Using LDA in Quantum ESPRESSO, we calculate the volume per atom of MnCdTe2 (P-3m1) at several values of the strain along [0001] under uniaxial stress until it reaches 23.79 Å³, within 0.01 Å³. Here the available settings are -3, -2, -1 and 0 %, and results exist for no others.

We begin at 0 % and obtain 23.94 Å³. We know that stretching a crystal usually gives it more volume. With the value so far too high, this tells us to continue with -2 %, and that run yields 23.85 Å³. Drawing a straight line through the last two results, we expect the target near -3.3 %. We therefore run at -3 %, the closest available setting, and obtain 23.79 Å³. This meets the target of 23.79 Å³ within the tolerance, which ends the search.

Each run mentioned above appears once in the table that follows, in the order it was done.

```
strain (%)  volume per atom (Å³)
0                          23.94
-2                         23.85
-3                         23.79
```